# Tuning the minimum optical phonon frequency of HgCdTe2 (P3m1) through the pressure

The question here is at which pressure the minimum optical phonon frequency of HgCdTe2 (P3m1) reaches 18.2 cm⁻¹, within 0.5 cm⁻¹, and we answer it with PBEsol calculations in VASP. Now, runs can be done at 0, 1, 2 and 4 GPa, but not at any other setting.

First we try 1 GPa. That gives 19.8 cm⁻¹. Too high, but one run alone doesn't show the direction, so we try 4 GPa next and get 12.4 cm⁻¹. The linear estimate from the last two runs is about 1.6 GPa. We take 2 GPa, as close as we can get, which gives 17.9 cm⁻¹. That result is within the tolerance, and the search ends.